At which biaxial strain in the (0001) plane would the density of SrBiAsO6 (P312) come to 6.151 g/cm³, within 0.020 g/cm³? We answered this with PBEsol runs in the unnamed plane-wave code. The available runs covered -2.4, -1.2, 0, +1.2 and +2.4 % and no other settings.

We started at +2.4 %, which gave 5.924 g/cm³. 0 % came next and gave 6.075 g/cm³. It was chosen because the value had been too low and stretching a crystal usually lowers its density.

A linear estimate from the last two runs put the target near -1.2 %, so we ran at -1.2 %, the closest setting available. It gave 6.153 g/cm³. This was within the tolerance, and the search ended after three runs.

All runs are collected in the following table in the order they were carried out.

| strain (%) | density (g/cm³) |
|---|---|
| 2.4 | 5.924 |
| 0 | 6.075 |
| -1.2 | 6.153 |